## Search over pressure for a target change in volume per atom of NdNi3C (Pm-3m)

Calculations with SevenNet-l3i5 in SevenNet 0.13.0 were used to find at which pressure the change in volume per atom of NdNi3C (Pm-3m) came to -2.721 %, within 0.200 %. The settings open to the runs were limited to 1.5, 3, 4.5 and 6 GPa.

The search began at 6 GPa, which gave -4.213 %. The value from the first run, made at the edge of the available settings, was too low. This left settings on one side only. 3 GPa came next and gave -2.166 %. From the last two runs, a linear estimate placed the target near 3.8 GPa. The closest setting that could be used was 4.5 GPa, where the value was -3.205 %. No setting met the target. The target of -2.721 % lay between the results for the neighbouring settings 3 GPa and 4.5 GPa, but neither result was within the tolerance. The closest was 4.5 GPa, with -3.205 %. A straight line between the two results reaches the target at about 3.8 GPa.